Calculations with rev-vdW-DF2, performed in VASP 6.6.1, are used to find the pressure at which Ge3SnSe3S (Pm) has a volume per atom of 23.822 Å³, allowing a deviation of 0.100 Å³. Calculations are available only at the settings 0, 1, 2 and 4 GPa.

The first run, at 4 GPa, gives 21.634 Å³.

It is established that pressure lowers the volume per atom. Since the value so far is too low, the search moved to 1 GPa, where the calculation gave 23.132 Å³.

From the last two runs, a linear estimate puts the target at roughly -0.4 GPa. At 0 GPa, the nearest setting available, the result is 23.863 Å³.

Since this value is within the tolerance of the target value, no further runs are needed.

The following table summarizes every run in the order in which it was performed.

| pressure (GPa) | volume per atom (Å³) |
|---|---|
| 4 | 21.634 |
| 1 | 23.132 |
| 0 | 23.863 |